We determine the share of K replaced by Na at which K3SbO4 (P2/c) attains a lattice parameter b of 6.6721 Å to within 0.0200 Å, using PBEsol in VASP 6.6.1. Runs can be carried out only at 0, 50, 83.3 and 100 %, with no intermediate settings.

At 83.3 %, the initial calculation yields 6.7209 Å.

The value is too high. To learn which way to move, a second run at 100 % is made, giving 6.6015 Å. The target of 6.6721 Å is bracketed by the neighbouring settings 83.3 % and 100 %, and no setting lies in between. Of the two, 83.3 % comes closer with 6.7209 Å, still outside the tolerance. Linear interpolation suggests about 90 %.